Question: which of 10 crystals that contain titanium has an elastic constant C12 of 111.65 GPa, within 4.00 GPa? The elastic constant C12 is calculated for one candidate at a time with MACE-MPA-0 in MACE. Known values of the volume per atom, from earlier calculations, are as follows.

| candidate | volume per atom (Å³) |
|---|---|
| TiNb3C2N2 (P-6m2) | 10.79 |
| TiNiSi2 (P4/mmm) | 12.54 |
| TiAl2Mo3C2 (P3m1) | 13.31 |
| Ti3Al (Fm-3m) | 16.23 |
| TiAl2Rh (P4/mmm) | 14.85 |
| LiTiSnBiO6 (R3) | 12.38 |
| ZrTiCN (P4/mmm) | 11.34 |
| TiPdSi (P-62m) | 14.85 |
| Ti2SnPbO6 (P4/mmm) | 12.42 |
| Zr3TiSe8 (P-43m) | 23.83 |

For crystals that contain titanium, earlier results link a larger volume per atom to a lower elastic constant C12 in most cases. The choice of candidates follows that trend.

Ti2SnPbO6 was calculated first and gives 125.54 GPa.

Next, TiAl2Mo3C2, picked for its larger volume per atom of 13.31 Å³ because the last value was too high. It returns 128.61 GPa.

Contrary to the trend, TiAl2Mo3C2 moves the result away from the target. The search proceeds with volume per atom as a rough guide only. With the result too high, the search moves to TiAl2Rh, whose volume per atom is 14.85 Å³, a larger value. It yields 119.05 GPa.

Drawing a straight line through the last two points places the target near a volume per atom of 16.04 Å³. Ti3Al (16.23 Å³) is nearest among those left and gives 113.25 GPa.

That matches the target of 111.65 GPa, and the search ends after four runs.